**A wanted shear modulus and where to find it among crystals of space group Cm that contain carbon**

We now ask which of 10 crystals of space group Cm that contain carbon has a shear modulus of 60 GPa, within 7 GPa, calculating the shear modulus for one candidate at a time with PET-OMat-S in UPET.

Each candidate's volume per atom is already available from earlier calculations, and the table below sets these values out.

| candidate | volume per atom (Å³) |
|---|---|
| Si5GeC4 | 12.506 |
| Ta2W4C5N | 10.824 |
| SiGe8SnC2 | 20.144 |
| Si4SnC5 | 11.495 |
| SiGe5C4 | 13.527 |
| TaMo2CN2 | 10.534 |
| Hf2Ta2NbCN4 | 11.382 |
| SiGe3C | 17.767 |
| Zr2Hf4CN5 | 11.982 |
| Si5Ge5SnC | 20.749 |

Our choice is guided by earlier results for crystals of space group Cm that contain carbon, in which a larger volume per atom mostly went along with a lower shear modulus.

1. Beginning with TaMo2CN2, we find a shear modulus of 217 GPa.
2. Since the result is too high, SiGe8SnC2 comes next. Its volume per atom of 20.144 Å³ is larger. The calculation gives 47 GPa.
3. As the last result is too low, we pick SiGe5C4, whose volume per atom of 13.527 Å³ is smaller, and find 109 GPa.
4. A straight line through the last two results puts the target at a volume per atom of about 18.757 Å³. Of the crystals left, SiGe3C comes nearest, with 17.767 Å³, and it gives 61 GPa.

With this result inside the tolerance, we have found the crystal we were looking for.